**Screening crystals of space group R3m for a target elastic constant C33**

Goal: among 12 crystals of space group R3m, find one with an elastic constant C33 of 87.94 GPa within 8.00 GPa. Each candidate is calculated in turn with MACE-MPA-0 using MACE. Earlier calculations give the mean nearest-neighbour distance of each candidate:

| candidate | mean nearest-neighbour distance (Å) |
|---|---|
| Si2Sn3 | 2.584 |
| Zn4CdS5 | 2.373 |
| AlGa7As6N2 | 2.285 |
| HfTaSiC | 2.346 |
| EuTlSeS | 2.993 |
| YCuSeO | 2.274 |
| GaAuSe2 | 2.496 |
| Al8C4S3O | 1.993 |
| Ti2NiPtGe2 | 2.478 |
| Zn4Al7Ga | 2.582 |
| MgAlInO4 | 1.960 |
| AlIn3SbN3 | 2.121 |

For crystals of space group R3m, a larger mean nearest-neighbour distance has mostly gone with a lower elastic constant C33 in earlier results. The choice is guided by that. Starting with Zn4Al7Ga gives 99.24 GPa. Too high. Turning to a larger mean nearest-neighbour distance, the next candidate is Si2Sn3 (2.584 Å), which gives 89.04 GPa. Target reached: Si2Sn3 gives 89.04 GPa, close enough to 87.94 GPa, after two runs in all.